The question was at which shear strain between [001] and [110] the mean nearest-neighbour distance of HgSe (zinc blende) reached 2.7126 Å, within 0.0004 Å. It was answered with PET-OMat-S calculations in UPET 0.3.1. Runs were available for 0, +1.5, +3 and +4.5 %, and only for these.

At 0 %, the starting point, the result was 2.7152 Å.

With the first run at the end of the range and its value too high, only one direction was left to search. The run at +1.5 % followed and returned 2.7127 Å.

This lay close enough to 2.7126 Å, and the search was ended after two runs.